How the biaxial strain in the (0001) plane controls the mean nearest-neighbour distance of ZnO (wurtzite)

Calculations with PET-MAD-S 1.6 in UPET are used to find a biaxial strain in the (0001) plane for ZnO (wurtzite). At that setting, the mean nearest-neighbour distance should equal 1.963 Å within 0.001 Å. The choice of setting is limited. A run can be made at -0.8, 0, +0.8 and +1.6 % only.

At 0 %, the starting point, the value is 1.969 Å.

So far the result is too high. It is known that stretching a crystal usually moves its atoms apart. The search therefore moves to -0.8 %. The value there is 1.964 Å.

This lies within the tolerance of the target, so the search ends.